We searched 8 crystals of space group Imm2 for a band gap of 1.391 eV within 0.100 eV, running BLYP in SIESTA on one candidate at a time. Before these calculations, the crystal structures were relaxed with r2SCAN. The known mean atomic mass of all candidates is given below.

\begin{tabular}{lr}
\hline
candidate & mean atomic mass (u) \\
\hline
MgZn3CdSe5 & 72.77 \\
HfSi2SnO8 & 40.11 \\
ZrHfSi2O8 & 37.82 \\
NaNO2 & 17.25 \\
HfWSi2O8 & 45.54 \\
Ti2Cr2CuAgS8 & 44.83 \\
Mg2Zn3O5 & 32.47 \\
HfSi2PbO8 & 47.49 \\
\hline
\end{tabular}

The choice was guided by earlier results for crystals of space group Imm2: a higher mean atomic mass mostly went with a smaller band gap.

1. The first candidate was NaNO2, with a band gap of 2.416 eV.
2. To bring the value down, we picked Mg2Zn3O5, with a higher mean atomic mass of 32.47 u, and obtained 1.901 eV.
3. The linear estimate pointed to a mean atomic mass of about 47.54 u. Among the remaining candidates, HfSi2PbO8 was nearest with 47.49 u, and it gave 1.306 eV.

With this result the crystal was identified, and the search was complete.